Finding a target lattice parameter a among crystals of space group P2_1 that contain oxygen

Among 12 crystals of space group P2_1 that contain oxygen, I searched for one with a lattice parameter a within 0.030 Å of 5.848 Å, calculating the candidates one at a time with PBE in Quantum ESPRESSO. The known mean atomic mass of the candidates is as follows.

<table>
<tr><th>candidate</th><th>mean atomic mass (u)</th></tr>
<tr><td>SiGeN2O</td><td>29</td></tr>
<tr><td>YTaO4</td><td>56</td></tr>
<tr><td>Hf2S3O</td><td>78</td></tr>
<tr><td>ZrHfO4</td><td>56</td></tr>
<tr><td>GeSnO4</td><td>43</td></tr>
<tr><td>AlPO4</td><td>20</td></tr>
<tr><td>SiCO4</td><td>17</td></tr>
<tr><td>TiGeAs2O</td><td>57</td></tr>
<tr><td>YNbO4</td><td>41</td></tr>
<tr><td>SnSiO4</td><td>35</td></tr>
<tr><td>HfVO4</td><td>49</td></tr>
<tr><td>SiGeO4</td><td>27</td></tr>
</table>

Among crystals of space group P2_1 that contain oxygen, earlier results show that those with a higher mean atomic mass mostly have a larger lattice parameter a. I used this to guide the choice.

The first candidate is ZrHfO4, and its lattice parameter a comes out as 5.168 Å. That is too low, so I turned next to a crystal with a higher mean atomic mass: Hf2S3O, whose mean atomic mass is 78 u. It gives 5.846 Å. This crystal is the one I was looking for.